The aim here is to find the pressure at which SrTiO3 (cubic perovskite) has a change in volume per atom of -4.38 %, to within 0.30 %, using PBE in CP2K 2026.2. The calculations are limited to a fixed set of settings, namely 4, 8, 12 and 16 GPa.

The first run, at 16 GPa, gives -7.65 %. Next came 8 GPa, which gave -4.22 %. It was chosen because the first run, made at the outermost setting, had produced a value that was too low, leaving only the settings on one side. This meets the tolerance, and the search ends here, having taken two runs in total.